At which biaxial strain in the (0001) plane does the strain normal to the plane of ZrTi2N3 (P-3m1) come to 2.7 %, within 0.2 %? Calculations with PET-MAD-S 1.6 in UPET are used to answer this. Calculations are available only at the following settings: -3, -1.5, +1.5 and +3 %.

The first setting tried is +3 %, and the value there is −2.4 %. Because a crystal that is stretched in a plane usually gets thinner across it, a value that is too low points the search towards −1.5 %, where the result is 1.3 %.

A linear estimate from the last two runs puts the target at about −3.2 %. The closest setting available is −3 %, and it gives 2.6 %. As this falls within the tolerance, the search is complete.